Screening crystals of four elements for a chosen transverse speed of sound

Among 8 crystals of four elements, we seek one whose transverse speed of sound is 3.16 km/s, to within 0.03 km/s. Each candidate is calculated in turn with PET-OMat-S, using UPET 0.3.1. The table below lists the mean nearest-neighbour distance of the candidates, as obtained in earlier calculations.

```
candidate            mean nearest-neighbour distance (Å)
MgMn6Al3As3 (P-6m2)                               2.5594
WMoSiC (P3m1)                                     2.2915
HfWMo2N2 (P4mm)                                   2.1750
AlGa2SbP2 (I-4m2)                                 2.4546
Hf5PCN3 (Cm)                                      2.2509
Ga5BSb5As (Pmm2)                                  2.5713
AlIn2P2N (P3m1)                                   2.3009
Zr2HfW3N6 (P-6)                                   2.0774
```

Among crystals of four elements, a larger mean nearest-neighbour distance has mostly gone together with a lower transverse speed of sound in earlier results. We use this tendency to choose among the candidates.

For Zr2HfW3N6, the first candidate, the transverse speed of sound is found to be 3.54 km/s.

As the result is too high, we proceed to Hf5PCN3, whose mean nearest-neighbour distance of 2.2509 Å is larger. The calculation gives 3.16 km/s.

This meets the requirement, and the search is complete after two runs.